Using the unnamed code with PBEsol, we determined which pressure brings the volume per atom of GeF4 (I-43m) to 13.68 Å³, allowing a deviation of 0.30 Å³. Runs are available at 0, 0.3, 0.7, 1.5, 3, 5, 7.5 and 10 GPa and at no other settings.

A calculation at 0 GPa gives a value of 17.83 Å³. Because pressure lowers the volume per atom, a result that is too high points towards 0.7 GPa. The calculation at that setting gives 15.89 Å³.

A straight line through the last two runs reaches the target at about 1.50 GPa. The nearest available setting is 1.5 GPa, which gives 14.83 Å³. The last two values, joined by a straight line, point to about 2.37 GPa. Since 3 GPa is the closest available setting, it was used next and gives 13.70 Å³. This meets the target within the tolerance, and the search is therefore complete.